A worked search: the mean nearest-neighbour distance of crystals that contain tellurium

In this example we had 9 crystals that contain tellurium and wanted to find one with a mean nearest-neighbour distance of 2.531 Å, within 0.010 Å. We calculated the mean nearest-neighbour distance with PBE+D3(BJ) in VASP, one candidate at a time.

To guide the search, we used the mean atomic mass, which was already known for all candidates. The table below gives it.

```
candidate           mean atomic mass (u)
WMoTe3Se (Pm)                        124
ZrTi2SnTe8 (C2/m)                    111
AsPTeSe2 (Cm)                         78
Sn2TeS3 (P2_1/m)                      77
ScBi2SbTe6 (R3m)                     135
TaNbTe2Se2 (Cm)                      114
ScAsTe2Se2 (P-6m2)                    89
Te2S (C2)                             96
Al8Te4Se3S (P3m1)                     62
```

Among crystals that contain tellurium, a higher mean atomic mass had mostly gone together with a larger mean nearest-neighbour distance in earlier results. This pattern helped us decide which candidate to try.

We began with WMoTe3Se and obtained a mean nearest-neighbour distance of 2.688 Å. The last value was too high, so we looked for a lower mean atomic mass. With 96 u, Te2S fit, and it gave 2.560 Å. A straight line through the last two results put the target at a mean atomic mass of about 90 u. Of the candidates left, ScAsTe2Se2 came nearest (89 u), and it gave 2.787 Å. The result for ScAsTe2Se2 moved away from the target, against the rule of thumb. So the mean atomic mass was not all that mattered. We continued the search. Since the value was too high, the next candidate needed a lower mean atomic mass. We took Al8Te4Se3S (62 u), which gave 2.533 Å. Its result fell within the tolerance of the target, and we ended the search after four runs.